Searching among crystals of space group R-3c for a prescribed maximum zone-centre phonon frequency without LO shift

We search 10 crystals of space group R-3c for one with a maximum zone-centre phonon frequency without LO shift of 770 cm⁻¹ to within 20 cm⁻¹, computing each candidate in turn with PBEsol in GPAW 26.7.0. For each candidate, the mean nearest-neighbour distance is known from earlier calculations and is listed below.

\begin{tabular}{lr}
\hline
candidate & mean nearest-neighbour distance (Å) \\
\hline
CdGeO3 & 1.972 \\
Zr3C & 2.282 \\
ZnSiO3 & 1.702 \\
Ga2S3 & 2.402 \\
Zr3N & 2.241 \\
ZrHgS3 & 2.490 \\
In2O3 & 2.129 \\
CaCS3 & 1.931 \\
CdCS3 & 1.899 \\
In2S3 & 2.554 \\
\hline
\end{tabular}

For crystals of space group R-3c, a lower maximum zone-centre phonon frequency without LO shift has mostly been found together with a larger mean nearest-neighbour distance, and the selection relies on this.

First, ZrHgS3 is calculated, yielding 385 cm⁻¹. This is too low, so a crystal with a smaller mean nearest-neighbour distance follows: In2O3, with 2.129 Å. It gives 586 cm⁻¹. Drawing a straight line through the last two results suggests a mean nearest-neighbour distance near 1.799 Å. The nearest remaining candidate is ZnSiO3 (1.702 Å), giving 1024 cm⁻¹. A straight line through the last two results puts the target at a mean nearest-neighbour distance of about 1.950 Å. Of the remaining candidates, CaCS3 comes nearest (1.931 Å) and gives 919 cm⁻¹. The value is too high. Next comes CdGeO3, with a larger mean nearest-neighbour distance of 1.972 Å, giving 739 cm⁻¹. Within the candidate set, the search yields no hit. The expected mean nearest-neighbour distance of the wanted crystal, inferred from the results and the guiding rule, lies between 1.931 Å and 1.972 Å. No untried candidate falls in this range. The closest computed value is 739 cm⁻¹, for CdGeO3.